Among 12 crystals of space group P6_3mc, the one sought has a volume per atom of 20.217 Å³, allowing 0.700 Å³. Its volume per atom is obtained candidate by candidate with MACE-MPA-0 in MACE 0.3.16.

Known values of mean atomic mass for all candidates are listed below.

```
candidate	mean atomic mass (u)
AlGa2N3	34.74
CuSeCN	42.13
LuAuSn	163.55
NdAgSn	123.61
CdHClO	41.22
NdCuSn	108.83
AlGa2Sb3	88.62
LiZnSb	64.69
ZnTe	96.49
NdAuSn	153.31
Zn2HgS3	71.25
Ti3NbO8	30.37
```

Within crystals of space group P6_3mc, earlier results link a higher mean atomic mass to a larger volume per atom in most cases, which guides the choice of candidates.

The first candidate is AlGa2Sb3, with a volume per atom of 29.791 Å³.

With the result too high, Ti3NbO8 is chosen for its lower mean atomic mass of 30.37 u. It returns 12.276 Å³.

Linear estimate: a mean atomic mass near 56.78 u. The closest remaining candidate is LiZnSb, at 64.69 u, with a result of 20.654 Å³.

Here the crystal that was looked for is found, and no further candidates are needed.